**Screening crystals of space group Cc for a required minimum direct gap**

This search covers 13 crystals of space group Cc. The goal is a minimum direct gap of 4.467 eV within 0.100 eV, and candidates are calculated one after another using r2SCAN in VASP.

Previous calculations provide the mean nearest-neighbour distance for every candidate:

```
candidate  mean nearest-neighbour distance (Å)
Cu2GeS3                                   2.25
Zr2N2O                                    2.07
AsNO                                      1.74
ZnInSiN3                                  1.85
NbVO5                                     1.78
MgZn3O4                                   1.97
SiGeO4                                    1.63
Al3GaSb4                                  2.67
AlAgSeS                                   2.36
TiGeN2O                                   1.80
Si3Ge3N8                                  1.75
GaIn2AsP2                                 2.45
AlCuSeS                                   2.30
```

Among crystals of space group Cc, a larger mean nearest-neighbour distance has mostly gone with a smaller minimum direct gap in earlier results, and this guides which candidate to try next.

The calculation for AlAgSeS, our first candidate, returns 2.113 eV. The result falls short, so we pick ZnInSiN3, with a smaller mean nearest-neighbour distance of 1.85 Å. Its result is 2.330 eV. That is below the target, so the next candidate should have a smaller mean nearest-neighbour distance: SiGeO4, whose mean nearest-neighbour distance is 1.63 Å. It gives 5.353 eV. According to a straight line through the two most recent results, the target corresponds to a mean nearest-neighbour distance of about 1.69 Å. The candidate closest to this value is AsNO, with 1.74 Å, and it produces 3.755 eV. The search ends without a result. Its guiding rule points to a mean nearest-neighbour distance in the range 1.63 Å to 1.74 Å, but the list of untried candidates contains nothing in that range. For reference, the closest value obtained was 3.755 eV, for AsNO.